At what biaxial strain in the (11-20) plane does the density of Co2NiSi6 (P-3m1) come to 4.863 g/cm³, within 0.010 g/cm³? The runs below, done with MACE-MPA-0 in MACE, answer this. I should say that runs are possible at -1.2, 0, +1.2 and +2.4 % and at nothing in between.

The first run, at +1.2 %, gave 4.803 g/cm³. The value so far is too low. Since stretching a crystal usually lowers its density, the next setting belongs on the side that corrects this, so I tried 0 %, which gives 4.868 g/cm³. This result is close enough to 4.863 g/cm³, so no further runs are needed. The search took two runs in total. An interpolation between the runs suggests that exactly 4.863 g/cm³ would be reached near +0.09 %.